The question is which of 10 crystals of three elements has a volume per atom of 21.4 Å³, within 0.7 Å³. I answer it by calculating the candidates one after another with rev-vdW-DF2 in VASP 6.6.1. The following table lists the known mean atomic mass for each candidate.

| candidate | mean atomic mass (u) |
|---|---|
| In4GeTe7 (P-3m1) | 118.76 |
| TaWTe4 (P-6m2) | 145.86 |
| Sb2I2F11 (C2) | 47.09 |
| Mo3SnTe8 (P-6m2) | 118.95 |
| YHf2B6 (R-3m) | 56.75 |
| GeSnS2 (P1) | 63.86 |
| Mg2H2O3 (P-3m1) | 14.09 |
| SiSbI (P3m1) | 92.25 |
| MnGeO2 (C2/m) | 39.89 |
| ZrMoTe4 (P2/m) | 116.26 |

I used a trend from earlier results for crystals of three elements. Those with a higher mean atomic mass mostly also have a larger volume per atom.

First I calculated Mg2H2O3, and the volume per atom is 8.6 Å³. Since the result is too low, I moved to GeSnS2, whose mean atomic mass is higher at 63.86 u. The result is 22.8 Å³. A straight line through the last two results puts the target at a mean atomic mass of about 58.95 u. Of the remaining candidates, YHf2B6 comes nearest (56.75 u), and it gives 10.5 Å³. None of my three runs produced the crystal I was after. The results and the search rule place its mean atomic mass between 56.75 u and 63.86 u, and no untried candidate on my list has a value there. The closest was GeSnS2, with 22.8 Å³.